We search among 12 crystals that contain cadmium for one with a band gap of 5.291 eV within 0.060 eV, computing one candidate after the other with vdW-DF in SIESTA. All structures were relaxed with PBEsol before these calculations. The table below lists the known mean atomic mass of each candidate.

```
candidate      structure  mean atomic mass (u)
MgCd4Te3Se2        I-4m2                   101
MgZnCd2O4             Pm                    47
ZnCdPt2           P4/mmm                   142
Zn5CdTe5Se          P3m1                    96
Zn4CdO5               Cm                    45
CdTe         zinc blende                   120
Cd6Mo              Fm-3m                   110
CdGe2SnN4             Cm                    54
MgZn2CdO4           Amm2                    41
RbYCdN2             P222                    63
MgCdGe2P4            I-4                    51
Mg3CdF8             Cmmm                    28
```

We let earlier results guide the choice: for crystals that contain cadmium, the band gap is mostly smaller where the mean atomic mass is higher.

First we compute MgCd4Te3Se2 and find a band gap of 0.985 eV. Since the value is too low, we choose Mg3CdF8, with a lower mean atomic mass of 28 u, and obtain 5.268 eV. With this the target 5.291 eV is reached, and this crystal is our answer. The search uses two runs.